# Matching a required maximum atomic spin moment within a set of films with (0001) faces that contain nickel

Candidates: 8 films with (0001) faces that contain nickel. Wanted: a maximum atomic spin moment of 0.714 μB, allowing 0.070 μB. Each is calculated in turn with PBE in FLEUR. Geometries: taken from a prior relaxation with PBEsol. Previously calculated density of states near the Fermi level per candidate:

```
candidate        crystal structure                     film  DOS within 0.2 eV of the Fermi level (states/eV per atom)
Fe3Ni2(0001)                  R-3m                    8.1 Å                                                       1.24
NiPdPt(0001)                     –  13 Å, Pd at the surface                                                       1.49
NiPtIr(0001)                     –  13 Å, Ir at the surface                                                       1.48
Co3Ni2(0001)                     –  10 Å, Ni at the surface                                                       1.18
NiPtRh(0001)                     –  13 Å, Rh at the surface                                                       1.30
NiPt2(0001)                      –  13 Å, Pt at the surface                                                       1.38
Mn3Ni3Sn2(0001)                  –   8 Å, Ni at the surface                                                       0.78
Ni(0001)                       hcp                   10.0 Å                                                       1.94
```

Past results for films with (0001) faces that contain nickel: where the density of states near the Fermi level is higher, the maximum atomic spin moment is mostly smaller. Choosing candidates on that basis. For Fe3Ni2(0001), taken first, the calculated maximum atomic spin moment is 3.001 μB. Too high, so next a crystal with a higher density of states near the Fermi level: Ni(0001) (density of states near the Fermi level 1.94 states/eV per atom), which gives 0.694 μB. Match found: this is the crystal that was looked for. Search closed.